# Finding a crystal with a wanted band gap among crystals that contain indium

The aim is to find, among 12 crystals that contain indium, a crystal whose band gap is 2.166 eV within 0.200 eV. Each candidate is calculated in turn with mBJ in VASP 6.6.1. The crystal structures were relaxed beforehand with PBE. Each candidate comes with a known mean atomic mass:

```
candidate	structure	mean atomic mass (u)
InSb	wurtzite	118
InBO3	R-3c	35
LuYIn2O6	I-42m	59
GaIn3O6	R3	51
Zn2GaIn3O8	Cm	48
Lu2GaInO6	P-6m2	63
AlInP2	P-4m2	51
AlGaIn2N4	I-42m	48
Sc3InN4	Cmmm	38
GaInTe2	I222	110
GaInSb2	Pmn2_1	107
In4SbAsP2	P-42m	90
```

For crystals that contain indium, earlier results show that the band gap is mostly smaller when the mean atomic mass is higher, so the next candidate is chosen with that in mind.

First up is GaInTe2, with a result of 0.185 eV. Since the value is too low, Lu2GaInO6 follows, with its lower mean atomic mass of 63 u. The result is 4.079 eV. Linear estimate from the last two results: a mean atomic mass of about 86 u. The closest remaining candidate is In4SbAsP2, at 90 u, giving 0.444 eV. After three runs, the search ends without a match. The results and the search rule point to a mean atomic mass between 63 u and 90 u, and none of the remaining untried candidates lies in that range. The closest was In4SbAsP2, with 0.444 eV.